I sought the share of Al replaced by Sc at which the mean nearest-neighbour distance of AlN (zinc blende) reaches 1.894 Å within 0.010 Å, using WC calculations in SIESTA. Calculations can be carried out only at the following settings: 0, 25, 50, 75 and 100 %.

The initial calculation at 25 % resulted in 1.939 Å.
The result is too high, but one point cannot show the direction of change, so I added a run at 50 %. This gave 1.973 Å.
Since the result moved away from the target, I turned to the other side and calculated at 0 %, finding 1.900 Å.
With this value inside the tolerance, I stopped the search after three runs in total.